**Finding a chosen electron affinity among films that contain zirconium**

Here we look for a crystal among 14 films that contain zirconium with an electron affinity of 3.844 eV, within 0.100 eV, calculating the electron affinity with PBE in VASP candidate by candidate. Earlier calculations already give the band gap for every candidate, as listed here.

| candidate | crystal structure | film | band gap (eV) |
|---|---|---|---|
| Li2ZrO3(010) | C2/c | 9.1 Å | 3.05 |
| Zr3Ti3S4O8(001) | – | 8 Å, S at the surface | 1.46 |
| CaZrPN(11-20) | R3m | 7.1 Å | 0.82 |
| Ce2ZrO6(10-10) | P-3m1 | 6.6 Å | 1.87 |
| Zr3HfO8(001) | Immm | 6.9 Å | 3.73 |
| Zr3VO8(001) | Immm | 6.8 Å | 0.37 |
| ZrO2(100) | – | 9 Å, Zr at the surface | 2.89 |
| Zr2SiSnO8(100) | I-4m2 | 10.2 Å | 2.56 |
| Zr5Se2O8(001) | – | 14 Å, Se at the surface | 1.72 |
| ZrHfO4(100) | P2_1 | 5.1 Å | 3.48 |
| Y2ZrCdO6(001) | P2_1/c | 11.5 Å | 2.05 |
| Sr2ZrTiO6(100) | I4/m | 8.5 Å | 2.87 |
| ZrTiS4(010) | P2_1/m | 5.6 Å | 0.58 |
| ZrHfS4(100) | I-4m2 | 10.1 Å | 1.01 |

The choice here is guided by earlier results for films that contain zirconium, where a larger band gap has mostly come with a smaller electron affinity. The search starts with Li2ZrO3(010), which gives 2.404 eV. Since the result is below the target, a crystal with a smaller band gap comes next. Zr3Ti3S4O8(001), at 1.46 eV, gives 5.350 eV. Drawing a straight line through the two latest results, the target should lie near a band gap of 2.27 eV. The closest remaining candidate is Y2ZrCdO6(001) (2.05 eV), which yields 3.152 eV. From a straight line through the last two points, the target corresponds to a band gap of roughly 1.86 eV. Among the remaining crystals, Ce2ZrO6(10-10) with 1.87 eV comes closest. It gives 3.799 eV. This crystal is within the tolerance, and the search is complete.